## Determination of the biaxial strain in the (100) plane required for a target mean nearest-neighbour distance in Ge5Sn (Imm2)

The mean nearest-neighbour distance of Ge5Sn (Imm2) was calculated with tblite at the GFN1-xTB level for several values of the biaxial strain in the (100) plane, until a value of 2.513 Å was reached within 0.002 Å. The search is limited to the values 0, +0.8, +1.6 and +2.4 %, at which calculations can be performed.

At 0 %, a value of 2.500 Å was obtained.

The value obtained so far was too low. Since stretching a crystal usually moves its atoms apart, the search moved to +0.8 %, which gave 2.512 Å.

Agreement within the tolerance was thereby reached after two runs, and the search was ended.